Finding the thickness of a hydrogen-capped film with (111) faces that gives Si (diamond) a wanted electron affinity

At which thickness of a hydrogen-capped film with (111) faces does the electron affinity of Si (diamond) reach 3.755 eV, within 0.020 eV? This is answered with r2SCAN calculations in VASP. The calculations are limited to 6.3, 9.4, 12.6 and 15.7 Å, and no other settings are possible.

A first calculation at 6.3 Å gives 3.412 eV. First run: extreme setting, value too low. Only the settings on one side remain, so 12.6 Å comes next. Result: 3.710 eV. Not far enough yet. The next setting, 15.7 Å, lies further in the same direction and gives 3.765 eV. With this, the target 3.755 eV is met within the tolerance. The search is complete.